The aim is a mean nearest-neighbour distance of 2.5764 Å for W2Mo2TeSe7 (P3m1), within 0.0010 Å, and the biaxial strain in the (0001) plane needed for it is determined by calculation (GFN1-xTB, tblite 0.8.0). The choice of setting is confined to 0, +1, +2 and +3 %, as runs cannot be performed anywhere else.

A first run was made at 0 %, giving 2.5556 Å. It is known that stretching a crystal usually moves its atoms apart. As the current value is too low, +1 % is chosen for the next run, and a value of 2.5619 Å is obtained.

According to a straight line through the last two points, the target lies at about +3.3 %. A run at the nearest setting, +3 %, yielded 2.5762 Å. The result lies within the tolerance of the target, and no further runs are made. In total, three runs were required.